### Change in volume per atom across gold-doped crystals: locating a match

The search covers 12 gold-doped crystals. Goal: a change in volume per atom of 1.7 %, within 0.1 %. Each candidate is run separately with LDA in the unnamed code. Candidates and their distance to the site's neighbours, from earlier calculations:

| candidate | crystal structure | defect | mean distance to neighbours (Å) |
|---|---|---|---|
| LiAg7 | Fm-3m | Au-doped, cell of 32 atoms | 2.821 |
| Ba2CuHgO4 | P4/mmm | Au-doped, cell of 32 atoms | 2.002 |
| MgSiO3 | R-3 | Au-doped, cell of 70 atoms | 2.227 |
| CoNiCu2 | P4mm | Au-doped, −3.6% biaxial strain in the (001) plane, cell of 36 atoms | 2.516 |
| Ti2Ag | I4/mmm | Au-doped, cell of 27 atoms | 2.853 |
| HfMnO3 | R3c | Au-doped, cell of 40 atoms | 2.558 |
| Al2CoCu | Cmmm | Au-doped, cell of 36 atoms | 2.512 |
| Al6CuIrMo | I4mm | Au-doped, cell of 36 atoms | 2.585 |
| PdAs2 | C2/c | Au-doped, cell of 54 atoms | 2.478 |
| AlCu | C2/m | Au-doped, cell of 30 atoms | 2.627 |
| LaPd2As2 | I4/mmm | Au-doped, cell of 25 atoms | 2.593 |
| Ni | fcc | Au-doped, cell of 27 atoms | 2.497 |

Earlier results for gold-doped crystals show that a larger distance to the site's neighbours mostly goes with a smaller change in volume per atom. This guides the choice.

1. Au-doped LaPd2As2 comes first, with a change in volume per atom of 1.1 %.
2. The last result is below the target, so the search moves to a smaller distance to the site's neighbours. Au-doped PdAs2, with 2.478 Å, gives 0.4 %.
3. Against the tendency, Au-doped PdAs2 landed further from the target. Clearly distance to the site's neighbours alone does not decide. To bring the value up, the next candidate has a smaller distance to the site's neighbours: Au-doped MgSiO3 (2.227 Å). It returns 1.7 %.

That matches 1.7 % within the tolerance, so this is the crystal.